At what strain along [111] under uniaxial stress does Li3Bi (Fm-3m) attain a volume per atom of 18.15 Å³, to within 0.03 Å³? Calculations with PBEsol in VASP are used to answer this. Within this study, a crystal can be evaluated at -2.25, -1.5, -0.75 and 0 % only.

Starting at 0 %, one obtains 18.34 Å³. The result up to this point is too high. Given that stretching a crystal usually gives it more volume, the setting -0.75 % is examined next. It gives 18.20 Å³. The direction of the last step was correct, but its size was insufficient. At -2.25 %, further along, the result is 17.93 Å³. Between -2.25 % and -0.75 % the target must be crossed. The next calculation is accordingly placed at -1.5 % and gives 18.07 Å³. The search ends without a setting that satisfies the tolerance. Between the neighbouring settings -1.5 % and -0.75 % the result passes the target of 18.15 Å³, but neither is close enough. The best available is -0.75 %, at 18.20 Å³. Linear interpolation places the target at about -1.04 %.